Our goal is a strain normal to the plane of 0.793 % for ZrHf2TiN4 (P2/m), within 0.200 %, and the setting we can change is the biaxial strain in the (001) plane. We find it by running PET-OMat-S calculations in UPET. Before we look for an answer, keep in mind that calculations can only be run at a fixed set of settings, namely -2, -1, +1 and +2 %.

As a starting point we choose +1 %, and the calculation gives -0.844 %.

Let us use what we know from physics. The current value is too low, and a crystal that is stretched in a plane usually gets thinner across it. That points us toward -2 %, and the calculation gives 1.755 %.

If we draw a straight line through the last two results, it meets the target at roughly -0.9 %. We take the closest available setting, -1 %, and get 0.881 %.

We have reached 0.793 % within the tolerance, and the search ends here.